## Biaxial strain in the (0001) plane as a control of the density in AlGa3As3P (R3m)

Using PET-MAD-S 1.6+D3(BJ) in UPET, we search for the biaxial strain in the (0001) plane at which AlGa3As3P (R3m) has a density of 4.66 g/cm³, to within 0.01 g/cm³. Calculations are available only at -1, 0, +1 and +2 %.

A first run at 0 % returns 4.68 g/cm³.
It is known that stretching a crystal usually lowers its density. As the result was too high, the search moved to +1 % and obtained 4.61 g/cm³.
Neither 0 % nor +1 % reaches 4.66 g/cm³ within the tolerance, although the two neighbouring settings bracket it. A linear fit through both results gives about +0.3 %. The best available setting is 0 %, with 4.68 g/cm³.